To find which of 12 crystals of space group P6_3/mmc has a density of 2.470 g/cm³ within 0.400 g/cm³, I calculated the candidates one by one using VASP at the PBEsol level.

The following table gives the known mean atomic mass for every candidate.

| candidate | mean atomic mass (u) |
|---|---|
| TaNi3 | 89.26 |
| YTi2N | 49.66 |
| DyMg2 | 70.37 |
| BaInP | 94.37 |
| SrRuO3 | 47.34 |
| YGa3 | 74.52 |
| MgSc2 | 38.07 |
| Ta3Al3C5 | 62.17 |
| Ga3Ag | 79.26 |
| YOs2 | 156.46 |
| RbMgCl3 | 43.22 |
| Li2CuAs | 38.09 |

Among crystals of space group P6_3/mmc, a higher mean atomic mass has mostly gone with a higher density in earlier results. This guided the choice of candidates.

A first calculation for Ta3Al3C5 gave 9.377 g/cm³.

The value was too high. MgSc2 has a lower mean atomic mass (38.07 u) and gave 2.711 g/cm³.

The calculation for MgSc2 gave 2.711 g/cm³, which meets the target of 2.470 g/cm³.